We had 11 films that contain arsenic and wanted one with a band gap of 0.71 eV, give or take 0.09 eV. Each candidate took its own r2SCAN+D3(BJ) calculation in the unnamed plane-wave code, one after the other. Earlier calculations had already given us the mean nearest-neighbour distance of all the candidates. They are listed here.

```
candidate         crystal structure                    film  mean nearest-neighbour distance (Å)
Zn2GeSnAs4(100)                 I-4                   8.6 Å                                2.440
Nb2As3P(010)                     Cm                   5.0 Å                                2.488
Si6As2N4O3(010)                   –  8 Å, As at the surface                                1.712
BaCu2As2(100)                I4/mmm                   6.3 Å                                2.545
Al2GaAsP2(010)                 Imm2                   3.9 Å                                2.303
In5AsP3N(010)                  Imm2                   8.2 Å                                2.418
Al2InAsN2(11-20)               P3m1                   3.5 Å                                1.934
AlInBiAs(11-20)                 R3m                  20.1 Å                                2.561
GaIn2AsP2(010)                   Cc                  12.3 Å                                2.426
GaInAsP(11-20)                  R3m                   6.2 Å                                2.406
AlGaInAs3(010)                 Imm2                   6.2 Å                                2.483
```

Earlier results for films that contain arsenic showed that those with a larger mean nearest-neighbour distance mostly had a smaller band gap. We used that to guide the choice. Our first calculation was for Si6As2N4O3(010) and gave a band gap of 1.31 eV. That was too high, so the next crystal had a larger mean nearest-neighbour distance. It was Al2InAsN2(11-20), with 1.934 Å, and it gave 2.14 eV. Al2InAsN2(11-20) broke the rule of thumb and moved away from the target, so more than mean nearest-neighbour distance was at play. The search went on. To bring the value down, the next pick had a larger mean nearest-neighbour distance. It was In5AsP3N(010), whose mean nearest-neighbour distance was 2.418 Å, and the result was 0.59 eV. A straight line through the last two results put the target at a mean nearest-neighbour distance of about 2.381 Å. Of the crystals left, GaInAsP(11-20) came nearest, with 2.406 Å, and it gave 0.72 eV. That matched the target of 0.71 eV, and the search ended after four runs.